Search among crystals that contain barium for a given minimum direct gap

The aim is to find which of 11 crystals that contain barium has a minimum direct gap of 2.409 eV, within 0.100 eV. The minimum direct gap is calculated for one candidate at a time with revTPSS in VASP 6.6.1. Geometries come from a prior relaxation with PBE.

The candidates and their known mean atomic mass are as follows.

```
candidate	mean atomic mass (u)
BaCaTi2O6 (Pmm2)	37
BaLiBi (P-62m)	118
Ba3ZnP2Te (P4/mmm)	95
BaPbSO (R3m)	98
BaMgTi2O6 (Pmm2)	35
Ba3Zr2HfO9 (P-3m1)	61
CsBa2AsCl2 (P-6m2)	92
BaHfNCl (R3m)	91
Ba2TaBiO6 (C2/m)	76
Ba2ScTaO6 (P4/mmm)	60
BaSrHf2O6 (P4/mmm)	68
```

The candidates are crystals that contain barium. For such crystals that contain barium, earlier results link a higher mean atomic mass with a smaller minimum direct gap in most cases. The choice relies on this link. The first candidate is BaHfNCl, with a minimum direct gap of 0.153 eV. To bring the value up, BaCaTi2O6 (Pmm2) is calculated next, with a lower mean atomic mass of 37 u. It yields 2.843 eV. The value exceeds the target, so the search moves to a higher mean atomic mass. Ba2ScTaO6, at 60 u, gives 1.270 eV. No remaining candidate has a mean atomic mass between 37 u and 60 u, which is where the results and the search rule place the wanted crystal. The search therefore ends without a match after three runs. Of the crystals computed, BaCaTi2O6 (Pmm2) came closest, with 2.843 eV.